Which of 11 crystals that contain lead has a volume per atom of 37.369 Å³, within 0.900 Å³? We calculate the volume per atom one candidate at a time with LAK in VASP.

Known values of mean atomic mass for all candidates are given below.

| candidate | structure | mean atomic mass (u) |
|---|---|---|
| Pb4TeSe3 | Pm-3m | 149.2 |
| BaSn2PbO6 | Fm-3m | 67.8 |
| Mg2CdPb | F-43m | 92.1 |
| Ge3Sn3Pb4 | Imm2 | 140.3 |
| ZrHfPb2O6 | P4/mmm | 78.0 |
| SnPbB2O6 | R-3 | 44.4 |
| SrTi2PbO6 | P-6m2 | 48.7 |
| BaMg2Pb | P4/mmm | 98.3 |
| CsPbF3 | cubic perovskite | 79.4 |
| Al2PbC2 | P-3m1 | 57.0 |
| SrRu2PbO6 | P4/mmm | 59.3 |

Earlier results show that crystals that contain lead with a higher mean atomic mass mostly have a larger volume per atom. The selection follows this trend.

1. CsPbF3 is tried first, with a volume per atom of 22.476 Å³.
2. Too low. A higher mean atomic mass is needed, so Ge3Sn3Pb4 (mean atomic mass 140.3 u) is calculated, giving 36.743 Å³.

The search stops here: this is the crystal sought.